The goal is a mean nearest-neighbour distance of 2.264 Å for CaMnO2 (C2/m), within 0.001 Å. We look for the biaxial strain in the (001) plane that gives it. The runs use rigid-ion Morse in LAMMPS. There are runs at -2.4, -1.6, -0.8 and 0 %. Those are the only settings we can use.

Start with 0 %. The value comes out at 2.287 Å.

The value came out too high. What we know is that stretching a crystal usually moves its atoms apart. So -1.6 % is the sensible next step. It gives 2.272 Å.

Draw a straight line through the last two runs. It hits the target at about -2.45 %. The nearest setting we can use is -2.4 %, and it gives 2.264 Å.

That result falls inside the tolerance. The search ends here, with three runs in total.